The question in this part is which of 13 crystals that contain carbon has an elastic constant C44 of 204 GPa, within 5 GPa, where the elastic constant C44 is calculated for one candidate at a time with PET-MAD-S 1.6 in UPET 0.3.1. The volume per atom of each candidate is already known from earlier calculations and is listed in the table below.

| candidate | structure | volume per atom (Å³) |
|---|---|---|
| TaC | zinc blende | 13.976 |
| La3ScC | Pm-3m | 29.355 |
| Si7SnC8 | P3m1 | 11.061 |
| CO2 | P4_12_12 | 7.457 |
| ScVC2 | R-3m | 10.489 |
| Hf5C2N3 | R-3m | 12.008 |
| Ta4CN2 | I4/mmm | 12.016 |
| Zr2MoCN2 | P3m1 | 11.688 |
| Nb2Mo2CN3 | P3m1 | 10.575 |
| NbVSiC | R3m | 12.758 |
| TiNb2C3 | P-3m1 | 10.928 |
| Hf2NbC2N | P3m1 | 11.851 |
| VWCN | R3m | 9.686 |

The choice of candidates was guided by earlier results for crystals that contain carbon, which show that those with a larger volume per atom mostly have a lower elastic constant C44.

I started with Hf2NbC2N, and its elastic constant C44 comes out as 179 GPa.

This is too low, so the next candidate should have a smaller volume per atom: VWCN, with a volume per atom of 9.686 Å³, which gives 122 GPa.

The value for VWCN moved away from the target instead of toward it, so the volume per atom is not the whole story, and further candidates were tried. Since the result is too low, I chose a crystal with a smaller volume per atom next, namely CO2 (7.457 Å³), and it gives 203 GPa.

This meets the target of 204 GPa within the tolerance, so the search ends with this crystal after three runs.